# Locating the pressure at which ZrSe2 (fluorite) attains a given density

To establish the pressure that gives ZrSe2 (fluorite) a density of 9.42 g/cm³ (tolerance 0.20 g/cm³), a series of PBEsol calculations was performed with the unnamed code. Runs are available at -2, 0, 3, 7, 15, 30, 50, 75 and 100 GPa and at no other settings.

The search started at 0 GPa, where the value obtained was 6.00 g/cm³. The next setting, 3 GPa, was selected on physical grounds: the value so far was too low, and pressure raises the density. This run gave 6.19 g/cm³. A linear estimate based on the last two runs places the target near 54.0 GPa. We therefore calculated at 50 GPa, the closest available setting, and obtained 8.10 g/cm³. From a linear estimate through the last two runs, the target should be reached at roughly 82.5 GPa. At 75 GPa, the closest accessible setting, the value was 8.81 g/cm³. The last two results, joined by a straight line, point to about 96.5 GPa. A calculation at the nearest available setting, 100 GPa, gave 9.41 g/cm³. This meets the target: at 100 GPa, the value is 9.41 g/cm³, reached after five runs.